For BaSi2 (P6/mmm), the change in volume per atom depends on pressure. The aim is a value of -2.80 %, within 0.20 %. The calculations are done with PBE in VASP. The settings at which a calculation may be performed are restricted to 0.5, 1, 1.5 and 2 GPa.

The first result is -3.71 %. It comes from the run at 1.5 GPa. The value is too low. With one run, the direction is open. A second run at 0.5 GPa yields -1.24 %. The last two runs give a straight line. That line hits the target at roughly 1.13 GPa. So the next run is at 1 GPa. It yields -2.82 %. The value is close enough to the target. No further runs are needed.